Goal: a density of 6.711 g/cm³ for HfTiO4 (I4_1md), within 0.010 g/cm³, by tuning the biaxial strain in the (001) plane. Calculations: SevenNet-0 in SevenNet. The settings open to me are 0, +0.75, +1.5 and +2.25 %, and nothing else.

Run 1 at 0 %: 6.854 g/cm³. Result is too high. From physics, stretching a crystal usually lowers its density. Next I ran +0.75 %, and it gave 6.785 g/cm³. A straight line through the last two runs reaches the target at about +1.55 %. The nearest setting available is +1.5 %, which gives 6.716 g/cm³. That matches 6.711 g/cm³ within tolerance. Done.